Here we look for the strain along [001] under uniaxial stress at which the volume per atom of Ti5C2N3 (I4/mmm) equals 9.640 Å³, within 0.020 Å³, based on PET-OMat-S calculations in UPET. Runs are available only at the following settings: -3, -1.5, 0, +1.5 and +3 %.

Starting at +3 %, the calculation gives 10.018 Å³. So far the result is too high. It is known that stretching a crystal usually gives it more volume, which points the search toward 0 %. That run gives 9.832 Å³. Drawing a straight line through the last two results puts the target near -3.1 %. The closest setting on offer is -3 %, and it gives 9.652 Å³. That falls within the tolerance, which completes the search in three runs.